For AlPt3 (Cu3Au type), the biaxial strain in the (110) plane is sought at which the Fermi velocity comes to 3.829 ×10⁵ m/s (within 0.006 ×10⁵ m/s). The runs use vdW-DF3-opt2 in Quantum ESPRESSO 7.5. Only the settings -1.6, -0.8, 0, +0.8 and +1.6 % are available for runs.

Starting at 0 %, the result is 3.877 ×10⁵ m/s.

The value is above the target, but one run cannot show the direction. At +1.6 % the result is 3.827 ×10⁵ m/s.

The target 3.829 ×10⁵ m/s is met within the tolerance, and the search ends.

Exactly 3.829 ×10⁵ m/s would lie at about +1.536 %, by interpolation between runs.